We're searching for the biaxial strain in the (0001) plane that gives SiGe (P-3m1) a minimum direct gap of 0.69 eV, plus or minus 0.02 eV, by running HSE06 in PySCF at several settings. Before these calculations, the crystal structures had already been relaxed with r2SCAN. Runs exist for 0, +1, +2 and +3 %. Those are the only settings we can pick from.

So first we try +3 %. That gives 0.24 eV.

So the opening run was at the edge of the range, and it gave too low a value. There is no room to go further out, which means every remaining candidate is on one side. We take +1 % next and get 0.55 eV.

A straight line through the last two results hits the target at roughly +0.1 %. The nearest setting to that is 0 %, which gives 0.69 eV.

Since this is within the tolerance of the target value, there is no need for another run.